Target: a volume per atom of 11.91 Å³ ± 0.03 Å³ for LiRh2As (Heusler). Setting varied: pressure. Method: PBEsol, run in Quantum ESPRESSO. Runs are possible only at the following settings: 0, 3, 6 and 12 GPa.

Starting at 0 GPa, the result is 12.56 Å³. 6 GPa is chosen next, because the value is too high and pressure lowers the volume per atom. It gives 12.20 Å³. Drawing a straight line through the last two results puts the target near 10.8 GPa. The run at 12 GPa, the nearest setting, gives 11.89 Å³. This matches the target of 11.91 Å³ within the tolerance, so the search ends after three runs.